# Si2Ge3Sn2C (R3m): finding the pressure that gives the wanted volume per atom

The task: find the pressure at which Si2Ge3Sn2C (R3m) has a volume per atom of 22.2 Å³, within 0.1 Å³. We use PET-OMat-S in UPET for each run. Only a fixed set of settings can be run: 0, 1, 2 and 3 GPa.

We start at 3 GPa. The result is 21.6 Å³.

The last value was too low. Since pressure lowers the volume per atom, the right move is toward 1 GPa. The result there is 22.2 Å³.

That falls within the tolerance. We are done after two runs.